The question addressed was which of 10 crystals that contain cobalt attains a volume per atom of 12.936 Å³, within 0.070 Å³. The volume per atom was calculated successively for single candidates, using EAM with LAMMPS.

For all candidates, the mean atomic mass was known beforehand. The values are given below.

| candidate | structure | mean atomic mass (u) |
|---|---|---|
| CoPt | P4/nmm | 127.0 |
| Co2Cu4Ag | C2/m | 68.6 |
| Co4PdPt | R-3m | 89.5 |
| Fe3CoNi8 | P2/m | 58.0 |
| FeCo2Ni3 | P4mm | 58.3 |
| CoNiCu | Imm2 | 60.4 |
| FeCoPt2 | Cmmm | 126.2 |
| FeCo3 | Pmmm | 58.2 |
| Co3NiPt | P3m1 | 86.1 |
| FeCoNi2Pd2Pt2 | Pmmm | 104.4 |

For crystals that contain cobalt, it was found earlier that the volume per atom is mostly larger where the mean atomic mass is higher. This trend is used in selecting candidates.

CoNiCu was calculated first, yielding a volume per atom of 11.259 Å³.

A result below the target was obtained, so FeCoPt2 was selected, having a higher mean atomic mass of 126.2 u. The calculation gave 12.847 Å³.

The value falls short of the target. Accordingly, CoPt, whose mean atomic mass is higher at 127.0 u, was calculated next and yielded 12.921 Å³.

The target of 12.936 Å³ is thus met within the tolerance, and the search is concluded after three runs.